Matching a target elastic constant C44 among crystals of space group P6/mmm

The question is which of 10 crystals of space group P6/mmm has an elastic constant C44 of 86 GPa, within 2 GPa. To answer it, the elastic constant C44 is calculated with MACE-MPA-0 in MACE 0.3.16, one candidate after the other.

For each candidate, the formation energy is already available from earlier calculations.

```
candidate  formation energy (eV/atom)
TiCu2                          -0.113
GdRu3Si2                       -0.676
ZrFe6Si6                       -0.480
TaCu2                           0.037
Li3LaMn2                        0.248
CoAgRu2                         1.146
TaCo6Ge6                       -0.192
NdMn6Si6                       -0.412
YZrCo6B4                       -0.507
MgGa6Fe6                       -0.192
```

Within crystals of space group P6/mmm, those with a higher formation energy have mostly shown a lower elastic constant C44 in earlier results, and this guides the search.

For TaCu2, the first candidate, the calculated elastic constant C44 is 46 GPa. The value falls short of the target, so the next choice is ZrFe6Si6, whose formation energy is lower at -0.480 eV/atom. Its result is 87 GPa. With this result, the search has found its crystal after two runs.